The search covers 8 crystals that contain zinc. Target: a band gap of 3.17 eV, within 0.07 eV. Each candidate is calculated in turn, with LDA in SIESTA. The mean nearest-neighbour distance of every candidate is known from earlier calculations. It is listed below.

| candidate | structure | mean nearest-neighbour distance (Å) |
|---|---|---|
| ZnSiO3 | C2/m | 1.7546 |
| MgZnS2 | R-3m | 2.2283 |
| Zn3CdS4 | P3m1 | 2.3129 |
| Cu2ZnSnSe4 | I-42m | 2.4163 |
| ZnCdSe2 | R-3m | 2.6770 |
| MgZnNi2 | Heusler | 2.4814 |
| CaZn2P2 | P-3m1 | 2.4899 |
| TiZnGaIr | F-43m | 2.6223 |

Earlier results cover crystals that contain zinc. In these, the band gap is mostly smaller where the mean nearest-neighbour distance is larger. The search uses this as a guide.

The first candidate is MgZnS2. Its band gap comes out at 1.84 eV.

This undershoots. The search turns to ZnSiO3, whose mean nearest-neighbour distance is smaller at 1.7546 Å. The result is 3.21 eV.

This crystal meets the target of 3.17 eV. The search stops.